# Searching among sheets that contain lead for a given energy above the bulk

Our search covers 9 sheets that contain lead. The target is an energy above the bulk of 0.73 J/m² with a tolerance of 0.02 J/m². Each step is one calculation with r2SCAN+rVV10 in the unnamed code.

Before we begin, it helps to see what is known. Earlier calculations give the following mean nearest-neighbour distances for the candidates.

| candidate | form | mean nearest-neighbour distance (Å) |
|---|---|---|
| SiPbTeC | single layer | 2.13 |
| PbBr2 | single layer | 3.04 |
| PbSeO3 | single layer | 1.82 |
| PbI2 | single layer | 3.24 |
| PbSnS2 | 5 layers | 2.62 |
| SnPb3O4 | 3 layers | 2.24 |
| SnPbTeSe2 | 2 layers | 2.84 |
| ZnPbO2 | single layer | 2.08 |
| PbBi2Te4 | single layer | 3.12 |

For sheets that contain lead, earlier results suggest a pattern. Where the mean nearest-neighbour distance is larger, the energy above the bulk is mostly lower. We let this guide the search.

Our first calculation is for SnPbTeSe2. The energy above the bulk is 0.39 J/m². The result falls short of the target. So we look for a smaller mean nearest-neighbour distance and take ZnPbO2, with 2.08 Å. Its result is 0.35 J/m². For ZnPbO2 the value went the wrong way, although the rule of thumb said otherwise. The mean nearest-neighbour distance alone does not decide the outcome, and we continue. We are below the target, so the next crystal should have a smaller mean nearest-neighbour distance. PbSeO3 fits, with 1.82 Å, and gives 0.72 J/m². We are now within the tolerance, so this is the crystal the search was meant to find.